For 13 films with (001) faces that contain chlorine I look for an ionisation energy of 5.723 eV, allowing 0.090 eV. The ionisation energy is calculated in GPAW 26.7.0 with r2SCAN, one candidate after another.

The following table collects the band gaps of the candidates, taken from earlier calculations.

| candidate | crystal structure | film | band gap (eV) |
|---|---|---|---|
| InCl(001) | Cmcm | 11.3 Å | 2.0 |
| NaAgCl2(001) | – | 11 Å, Na at the surface | 2.3 |
| CsAgCl2(001) | Cmcm | 11.1 Å | 3.3 |
| LiAgCl2(001) | – | 11 Å, Li at the surface | 2.6 |
| CdCl2(001) | Pnnm | 9.7 Å | 3.1 |
| Rb2CuBr2Cl2(001) | Cmce | 10.7 Å | 0.8 |
| RbCl(001) | rock salt | 6.7 Å | 5.5 |
| CsClO4(001) | F-43m | 12.1 Å | 6.3 |
| CaCl2(001) | Pnnm | 8.2 Å | 5.9 |
| BaCl2(001) | Pnma | 14.0 Å | 5.8 |
| AgCl(001) | rock salt | 5.4 Å | 1.9 |
| NaCl(001) | rock salt | 14.0 Å | 5.9 |
| CuAgCl2(001) | – | 11 Å, Cu at the surface | 0.8 |

For films with (001) faces that contain chlorine, earlier results show that a higher ionisation energy mostly comes with a larger band gap. This guides my choice among the candidates.

CaCl2(001) comes first and gives 7.469 eV.

Too high. I therefore pick InCl(001), whose band gap is smaller at 2.0 eV, and obtain 5.214 eV.

A straight line through the last two results puts the target at a band gap of about 2.9 eV. Of the candidates left, CdCl2(001) comes nearest with 3.1 eV, and it gives 7.669 eV.

The linear estimate through the last two points is a band gap of 2.2 eV. The nearest candidate still open is NaAgCl2(001), with 2.3 eV. The result is 5.008 eV.

A linear estimate from the last two results places the target near a band gap of 2.5 eV. The closest remaining candidate is LiAgCl2(001) (2.6 eV). It gives 5.686 eV.

This crystal fits 5.723 eV, and it ends the search after five runs.